# Search over biaxial strain in the (0001) plane for a target in-plane stress in InN (wurtzite)

The aim is to determine the biaxial strain in the (0001) plane for which InN (wurtzite) attains an in-plane stress of 3.4 GPa, within a tolerance of 0.8 GPa. The calculations are carried out in VASP with PBEsol. Calculations are available only at the following settings: -3, -1.5, +1.5 and +3 %.

The initial setting is +3 %, and the corresponding result is 6.8 GPa. So far the result is too high. It is known that more stretching needs more tensile stress. The search therefore moves to +1.5 %, which yields 3.6 GPa. This lies within the tolerance around the target of 3.4 GPa, and the search ends after two runs.